# Ionisation energy across films with (110) faces: finding a crystal with a set value

We are given 13 films with (110) faces and need one with an ionisation energy of 5.57 eV, to within 0.10 eV. Candidates are calculated one by one using SCAN in VASP 6.6.1. These values were computed on structures relaxed beforehand with PBEsol. The band gap of each candidate is known from earlier calculations and is listed in the table below.

```json
[
  {"candidate": "ZnTe(110)", "crystal structure": "zinc blende", "film": "4.3 Å", "band gap (eV)": 2.57},
  {"candidate": "Hg5Te3Se2(110)", "crystal structure": "–", "film": "12 Å, Se at the surface", "band gap (eV)": 0.21},
  {"candidate": "AlN(110)", "crystal structure": "rock salt", "film": "5.7 Å", "band gap (eV)": 1.12},
  {"candidate": "HfTiO4(110)", "crystal structure": "I4_1md", "film": "7.1 Å", "band gap (eV)": 2.90},
  {"candidate": "Na2ZnGeO4(110)", "crystal structure": "C222_1", "film": "10.9 Å", "band gap (eV)": 3.18},
  {"candidate": "Mg2Si(110)", "crystal structure": "antifluorite", "film": "11.2 Å", "band gap (eV)": 0.54},
  {"candidate": "Ga2Cu2Te3Se(110)", "crystal structure": "–", "film": "8 Å, Se at the surface", "band gap (eV)": 1.05},
  {"candidate": "ZnS(110)", "crystal structure": "–", "film": "10 Å, S at the surface", "band gap (eV)": 2.96},
  {"candidate": "SrSnS2(110)", "crystal structure": "–", "film": "8 Å, Sn at the surface", "band gap (eV)": 1.22},
  {"candidate": "SrCaS2(110)", "crystal structure": "–", "film": "8 Å, Ca at the surface", "band gap (eV)": 2.70},
  {"candidate": "HgTe(110)", "crystal structure": "–", "film": "12 Å, Te at the surface", "band gap (eV)": 0.36},
  {"candidate": "MgWO4(110)", "crystal structure": "I4_1/amd", "film": "7.1 Å", "band gap (eV)": 4.20},
  {"candidate": "InSb(110)", "crystal structure": "zinc blende", "film": "13.9 Å", "band gap (eV)": 0.58}
]
```

Among films with (110) faces, earlier results show that the ionisation energy is mostly higher where the band gap is larger. This rule guides the search.

The first candidate is Mg2Si(110), whose ionisation energy comes out as 4.09 eV.

Too low, then. Next is ZnTe(110), whose band gap of 2.57 eV is larger, and it yields 5.50 eV.

With this crystal the search ends after two runs.